The objective is to find, among 9 crystals that contain indium, a crystal whose Debye temperature is 635 K within 10 K. Each candidate is calculated separately with PET-OMAD-S+D3(BJ) in UPET. The table below lists the known mean atomic mass for each candidate.

```
candidate	structure	mean atomic mass (u)
LuInN2	I4_1/amd	79.45
In5As2P3	Imm2	81.69
Ga4In4AsP7	Pm	64.37
Al3InSb2As2	C2	73.64
Al5InP6	Cm	36.30
Al2GaInSb4	P1	90.69
Sc4AlInN6	C2/m	33.81
ScInN2	P4/mmm	46.95
InCuW2O8	P2	56.17
```

Earlier results for crystals that contain indium show that those with a higher mean atomic mass mostly have a lower Debye temperature. This guides the choice of the next candidate. The initial candidate is InCuW2O8, which gives 369 K. To raise the result, the next crystal has a lower mean atomic mass: Sc4AlInN6, at 33.81 u. Its calculation gives 780 K. From a straight line through the previous two results, the target should lie at a mean atomic mass of about 41.70 u. The nearest remaining crystal, ScInN2 at 46.95 u, gives 635 K. This is the crystal in question, and no further candidates are examined.